Calculations with PBE in the unnamed code are used to find which of 14 crystals that contain sulfur has a maximum zone-centre phonon frequency without LO shift of 279 cm⁻¹, within 9 cm⁻¹. They are made for one candidate at a time.

The table below lists the volume per atom of each candidate, as known from earlier calculations.

```
candidate  structure  volume per atom (Å³)
Ge4Te2SeS       P2/m                24.196
ZnCu2PbS4        I-4                21.315
VWS4            Cmmm                18.137
LiZrS2           R3m                18.261
Li3SI             R3                21.249
Cd3HgSeS3       P3m1                27.139
NbTeS          F-43m                25.299
BePbS2        I4/mcm                19.591
GaSbTeS2        Imm2                32.312
SnSO5           Pnma                15.599
NaTaS3           R3c                21.654
GaCuS2          P3m1                19.470
ZnCr2S4       spinel                18.042
ZnHg3Se3S        R3m                27.762
```

For crystals that contain sulfur, previous results indicate that the volume per atom and the maximum zone-centre phonon frequency without LO shift tend to move in opposite directions, those with a larger volume per atom mostly having a lower maximum zone-centre phonon frequency without LO shift. We use this to pick candidates.

For ZnHg3Se3S, the first candidate, the calculation gives a maximum zone-centre phonon frequency without LO shift of 252 cm⁻¹. To bring the value up, we move to a smaller volume per atom and take Cd3HgSeS3, at 27.139 Å³. The calculation gives 273 cm⁻¹. At 273 cm⁻¹, Cd3HgSeS3 meets the target of 279 cm⁻¹, so the search is complete.